## Finding the pressure that gives SrCaZrHfO6 (F-43m) a chosen mean nearest-neighbour distance

For SrCaZrHfO6 (F-43m), the mean nearest-neighbour distance should reach 2.2095 Å, within 0.0020 Å. The task is to find the pressure at which this happens. Each run is a PET-OMat-S calculation in UPET 0.3.1. We were limited to runs at 0, 3, 6 and 12 GPa.

A first run is made at 0 GPa. It gives 2.2346 Å. So far the result is too high. Since pressure usually brings the atoms closer together, the next setting should be 6 GPa. The run with 6 GPa gives 2.2091 Å. The target of 2.2095 Å is met within the tolerance. The search took two runs.